## Setting the mean nearest-neighbour distance of HfRe2 (P6_3/mmc) by varying the share of Hf replaced by Zr

We search for the share of Hf replaced by Zr at which the mean nearest-neighbour distance of HfRe2 (P6_3/mmc) equals 2.7294 Å within 0.0010 Å, using PET-MAD-S 1.6 in UPET. Runs can only be done at 0, 25, 50, 75 and 100 %. Nothing in between is available.

At 100 %, the first calculation yields 2.7530 Å. With the first run at an extreme setting giving too high a value, there was only one way to go, and 75 % was run next, giving 2.7445 Å. Joining the last two results by a straight line gives about 31 % for the target. At 25 %, the nearest setting, the result is 2.7301 Å. That is close enough to the target of 2.7294 Å, so the search stops here after three runs.